We want the density of states near the Fermi level of TaNbN2 (P-6m2) to come to 0.529 states/eV per atom, give or take 0.010 states/eV per atom, and we look for the thickness of a film with (11-20) faces that does this. Each run is an LDA calculation in GPAW 26.7.0. The structures used here had already been relaxed with another method, PBEsol. We can only run the calculation at the following settings: 4.4, 5.9, 7.3 and 8.8 Å.

The first run, at 7.3 Å, gives 0.509 states/eV per atom. We are below the target and need a second point to find the direction. At 8.8 Å the result is 0.487 states/eV per atom. The direction was wrong, so we go to the other side, to 4.4 Å, and get 0.900 states/eV per atom. Between 4.4 Å and 7.3 Å the result crosses the target, so we go to 5.9 Å and obtain 0.535 states/eV per atom. With 0.535 states/eV per atom at 5.9 Å, we are within range of 0.529 states/eV per atom, and the search ends after four runs.